This search covers 12 films with (100) faces. The goal is an ionisation energy of 4.81 eV, within 0.05 eV. Candidates are calculated one at a time with LDA in CP2K. The structures used here come from an earlier relaxation with HSE06.

Earlier calculations give the band gap of every candidate. These values are listed below.

| candidate | crystal structure | film | band gap (eV) |
|---|---|---|---|
| Ga2In3P5(100) | I-4m2 | 6.0 Å | 0.37 |
| Mg2CdSeS2(100) | Cmc2_1 | 6.2 Å | 2.49 |
| ZnAlNO(100) | Pca2_1 | 13.7 Å | 1.71 |
| Cd2SiSnP4(100) | I-4 | 5.8 Å | 0.87 |
| Pb3O4(100) | Pbam | 10.2 Å | 1.43 |
| GeSn4Te5(100) | I4 | 9.8 Å | 0.81 |
| Bi2SO2(100) | Pnnm | 3.8 Å | 1.43 |
| AlAgHg2S4(100) | I-42m | 11.5 Å | 1.10 |
| Ag2SnSeS2(100) | Cmc2_1 | 18.3 Å | 0.51 |
| Zn2GaNO2(100) | Cmc2_1 | 9.6 Å | 1.45 |
| Cd3Hg2SeS4(100) | I-4m2 | 6.3 Å | 0.98 |
| Zn4CdTeSe4(100) | Imm2 | 8.2 Å | 1.44 |

We know something about films with (100) faces from earlier results. Their band gap and ionisation energy mostly rise together. So a candidate with a larger band gap likely has a higher ionisation energy.

1. The first candidate is ZnAlNO(100). Its ionisation energy comes out as 5.77 eV.
2. The result is above the target. The next candidate should have a smaller band gap. We take GeSn4Te5(100), whose band gap is 0.81 eV. It gives 4.79 eV.

This crystal meets the tolerance. The search ends after two runs.